Tuning ZrHfN2 (Pmmn) to a wanted strain normal to the plane by varying the biaxial strain in the (001) plane

We want the biaxial strain in the (001) plane at which ZrHfN2 (Pmmn) has a strain normal to the plane of 1.178 %, give or take 0.100 %. The runs below use PBEsol in Quantum ESPRESSO 7.5. Only the following settings are available for the runs: -2, -1, +1 and +2 %.

At +2 % the result is -1.077 %. At this point the result is too low. The physics helps here: a crystal that is stretched in a plane usually gets thinner across it. So +1 % is the sensible next step, and it returns -0.545 %.

The linear estimate through the last two runs is about -2.2 %. Running the nearest setting, -2 %, gives 1.130 %. That meets the target within the tolerance, and the search ends here.